## Tuning the c-axis product of resistivity and mean free path of WSi2 (I4/mmm) by strain along [001] under uniaxial stress

This section finds, by PBEsol calculations in the unnamed code, the strain along [001] under uniaxial stress at which the c-axis product of resistivity and mean free path of WSi2 (I4/mmm) comes within 0.700 ×10⁻¹⁶ Ω m² of 37.345 ×10⁻¹⁶ Ω m². Calculations are available only at -1.5, 0, +1.5 and +3 %.

An initial calculation at 0 % gives 39.065 ×10⁻¹⁶ Ω m². Above target, direction unknown. A second run at +3 % gives 30.938 ×10⁻¹⁶ Ω m².

With the target between the values at 0 % and +3 %, the next setting is +1.5 %, giving 35.676 ×10⁻¹⁶ Ω m². The target 37.345 ×10⁻¹⁶ Ω m² lies between the results for 0 % and +1.5 %, which are adjacent settings. Neither is within the tolerance. Of the two, +1.5 % is closer (35.676 ×10⁻¹⁶ Ω m²). A straight line between them gives about +0.8 % for the target.